The question is which biaxial strain in the (001) plane brings the volume per atom of MnFe2Ni3 (P4/mmm) to 10.249 Å³, within 0.010 Å³. It is answered with LDA in VASP 6.6.1. The data set covers -1.6, -0.8, 0 and +0.8 % and no other settings.

The first run, at 0 %, gives 10.164 Å³. So far the result is too low. We know that stretching a crystal usually gives it more volume. This points to +0.8 %, which gives 10.243 Å³. That is within the tolerance. In total the search took two runs.